# Matching a required density within crystals that contain oxygen

I am looking for a crystal among 16 crystals that contain oxygen whose density is 6.1 g/cm³, give or take 0.2 g/cm³. Each candidate is calculated separately with PBEsol in VASP. I start from the mean atomic mass, which is available for all candidates:

```
candidate    structure  mean atomic mass (u)
Sr2CuCl2O2      I4/mmm                    49
LiVO2           P4/mmm                    22
Li2ZrO3           C2/c                    26
Hf2SiSnO8          P-1                    53
Ba3NbRhO7         I4mm                    60
MgScGaO4          Imma                    29
La4Zr2HfO12        R-3                    58
CaTi2PbO6         Amm2                    44
CaGeCO             R3m                    35
HfWGeSnO8         Imm2                    57
Ba2TiMoO6       P4/mmm                    51
MgZn2O3          I-4m2                    34
Co2CuPtO4         P2/m                    55
W2SiGeO8           I-4                    50
LaSc2AlO6        P-3m1                    35
Ba3Ti2O7          Fmm2                    52
```

My choice follows a trend from earlier results for crystals that contain oxygen: a higher mean atomic mass mostly means a higher density.

I began with Li2ZrO3. Its density comes out as 4.2 g/cm³. The value lies below the target, which points to a higher mean atomic mass. The next candidate is CaGeCO, with 35 u, and it yields 3.5 g/cm³. Contrary to the rule, CaGeCO ends up further from the target. Mean atomic mass does not decide everything, and the search goes on. Since the result is below the target, I picked a crystal with a higher mean atomic mass: Hf2SiSnO8, at 53 u. It gives 7.9 g/cm³. From the last two runs, a straight line reaches the target at a mean atomic mass of about 46 u. I took CaTi2PbO6 (44 u), the nearest one left, and got 6.1 g/cm³. That is within tolerance of the target, so this is the crystal the search was for.